Selection from films with (100) faces for a given ionisation energy

Looking among 14 films with (100) faces for an ionisation energy of 8.1 eV within 0.2 eV. Ionisation energy is calculated for one candidate at a time, with PBE+D3(BJ) in SIESTA 5.4.2. Geometries come from an earlier relaxation with PBE.

The band gap of each candidate is known from earlier calculations.

| candidate | crystal structure | film | band gap (eV) |
|---|---|---|---|
| B2Te5(100) | I4/m | 16.0 Å | 0.590 |
| Ga2TeS2(100) | I4_1md | 14.5 Å | 1.788 |
| GeO2(100) | rutile | 6.7 Å | 2.041 |
| K4I2O(100) | I4/mmm | 8.0 Å | 1.134 |
| Al2Ga3Sb5(100) | I-4m2 | 4.4 Å | 1.116 |
| Rb2S3(100) | Cmc2_1 | 3.8 Å | 1.635 |
| InAlN2(100) | Pna2_1 | 8.6 Å | 1.024 |
| ZnCd2Te3(100) | I-4m2 | 6.8 Å | 1.672 |
| ZnSiN2(100) | Pna2_1 | 10.6 Å | 2.046 |
| Al3Ga2As5(100) | I-4m2 | 4.1 Å | 1.882 |
| ZnCd2Se3(100) | I-4m2 | 6.4 Å | 1.696 |
| SiGeO4(100) | P2_1 | 4.4 Å | 4.197 |
| MgZnO2(100) | Pmn2_1 | 9.9 Å | 2.195 |
| CdSO4(100) | Pmn2_1 | 16.4 Å | 2.708 |

Among films with (100) faces, a larger band gap has mostly gone with a higher ionisation energy in earlier results. The choice follows this. Start with Al3Ga2As5(100). Its ionisation energy is 5.4 eV. The result is too low, so CdSO4(100) follows, its band gap larger at 2.708 eV. Result 7.3 eV. That is too low, so the next candidate has a larger band gap: SiGeO4(100), with 4.197 eV. It gives 8.2 eV. This is the crystal sought, found after three runs.